Here we want to know what strain along [11-20] under uniaxial stress brings the mean nearest-neighbour distance of TaCo6W (P-6m2) to 2.4541 Å, within a tolerance of 0.0004 Å. Each step is a calculation with PBEsol using VASP. In this tutorial, the only settings we can run are -1.2, 0, +1.2 and +2.4 %.

Starting at 0 %, the result is 2.4525 Å.
So far the value is too low. Since stretching a crystal usually moves its atoms apart, the next setting should lie on the side this points to, so we try +2.4 %. It gives 2.4544 Å.
That is within the tolerance of the target, so the search is finished.